We look for a crystal with a work function of 6.076 eV, give or take 0.040 eV, among 9 sheets that contain chlorine. The work function is computed for one candidate after another, with rev-vdW-DF2 in VASP.

Below is the mean nearest-neighbour distance of each candidate, as found in earlier calculations.

| candidate | form | mean nearest-neighbour distance (Å) |
|---|---|---|
| VClO | 2 layers | 2.083 |
| FeNiCl4 | 2 layers | 2.407 |
| CdFeCl4 | single layer | 2.506 |
| YCl | single layer | 2.765 |
| VCl3 | 2 layers | 2.368 |
| FeCl2 | parallel, Cl over a deeper Cl | 2.450 |
| In2SbCl | 2 layers | 2.823 |
| VCrCl6 | 2 layers | 2.348 |
| TiFeCl6 | single layer | 2.374 |

Among sheets that contain chlorine, a larger mean nearest-neighbour distance has mostly gone with a smaller work function in earlier results. We use that to guide the choice.

We start with VCl3, which gives a work function of 5.987 eV. That is too low, so a crystal with a smaller mean nearest-neighbour distance is next: VCrCl6, whose mean nearest-neighbour distance is 2.348 Å. It gives 6.051 eV. With that, the crystal we were after is found, after two runs.